# Finding the biaxial strain in its plane at which TaS2 (single layer) has the desired film height

This search concerns TaS2 (single layer): which biaxial strain in its plane brings its film height to 3.179 Å, within 0.005 Å? Each run is a calculation with PBE in CP2K 2026.2. The runs are restricted to the settings -2.4, -1.2, 0, +1.2 and +2.4 %. Intermediate values cannot be computed.

The search begins at +2.4 %, with a result of 3.082 Å. Since the first run was made at an extreme setting and returned a value that was too low, the search can continue in one direction only. The next run used 0 % and gave 3.127 Å. By a linear estimate from the last two runs, the target lies near -2.8 %. The closest available setting, -2.4 %, gives 3.176 Å. The result lies within the tolerance of the target value, so the search is complete after three runs.

The table below records each run in the order performed.

| strain (%) | height (Å) |
|---|---|
| 2.4 | 3.082 |
| 0 | 3.127 |
| -2.4 | 3.176 |